We searched for the biaxial strain in the (0001) plane that brings the density of ZrSnO3 (R3m) to 5.933 g/cm³ within 0.005 g/cm³, using PET-MAD-S 1.6+D3(BJ) in UPET 0.3.1. The possible settings are -1, -0.5, 0, +0.5 and +1 %, and no others.

Starting at -1 %, we obtain 5.947 g/cm³. So far the result is too high, and stretching a crystal usually lowers its density. The search therefore moves to 0 %, with 5.898 g/cm³.

A straight line through the last two runs reaches the target near -0.71 %. The nearest available setting, -0.5 %, gives 5.922 g/cm³. Neither -1 % nor -0.5 %, which are neighbours among the available settings, gives a result within tolerance, although 5.933 g/cm³ lies between the two. The nearest result is 5.922 g/cm³, from -0.5 %. Interpolating linearly gives about -0.72 %.

Every run, listed in the order it was made:

<table>
<tr><th>strain (%)</th><th>density (g/cm³)</th></tr>
<tr><td>-1</td><td>5.947</td></tr>
<tr><td>0</td><td>5.898</td></tr>
<tr><td>-0.5</td><td>5.922</td></tr>
</table>